At which biaxial strain in the (001) plane does the effective electron mass of ScInN2 (Pmm2) reach 0.20 mₑ, within 0.01 mₑ? Calculations with PBEsol in GPAW answer the question. Calculations are available only at -1.5, -0.75, 0, +0.75 and +1.5 %.

Starting at 0 %, the result is 0.31 mₑ. As the value exceeds the target and the direction is not yet known, the next run is at -1.5 %. It gives 0.42 mₑ. By a linear estimate from the last two runs, the target lies at about +1.50 %. The closest setting that can be used is +1.5 %, and it gives 0.19 mₑ. This meets the target of 0.20 mₑ within the tolerance, which ends the search.